### How to find the biaxial strain in the (10-10) plane that gives MgZnO2 (P3m1) a wanted mean nearest-neighbour distance

We want to find the biaxial strain in the (10-10) plane at which MgZnO2 (P3m1) has a mean nearest-neighbour distance of 1.964 Å, allowing 0.001 Å either way. Each run is a calculation with rigid-ion Morse in LAMMPS. Runs are available at -2, -1, 0, +1 and +2 % and at no other settings.

A first calculation at +1 % yields 1.974 Å. It helps to recall that stretching a crystal usually moves its atoms apart. With the value too high, this points us toward 0 %, which gives 1.970 Å. Since the last step helped but fell short, the next run is at -2 %, further along. It gives 1.964 Å. We are now close enough to the target of 1.964 Å, and the search is complete after three runs.